Setting the mean nearest-neighbour distance of CaHgSO (P6_3mc) by variation of biaxial strain in the (0001) plane

The biaxial strain in the (0001) plane giving a mean nearest-neighbour distance of 2.310 Å ± 0.001 Å for CaHgSO (P6_3mc) is sought. Runs are made with r2SCAN in VASP. No settings other than -1.6, -0.8, 0, +0.8 and +1.6 % can be run.

Run 1, at −1.6 %: 2.306 Å. Because stretching a crystal usually moves its atoms apart, and the value obtained so far is too low, the search was moved to 0 %. This run gave 2.316 Å. By a straight line through the two latest results, the target lies at about −0.96 %. The run at −0.8 %, nearest to it, gives 2.311 Å. The result lies within the tolerance of the target, so the search was ended after three runs.

A record of all runs, in chronological order, is given below.

```
strain (%)  mean nearest-neighbour distance (Å)
−1.6                                      2.306
0                                         2.316
−0.8                                      2.311
```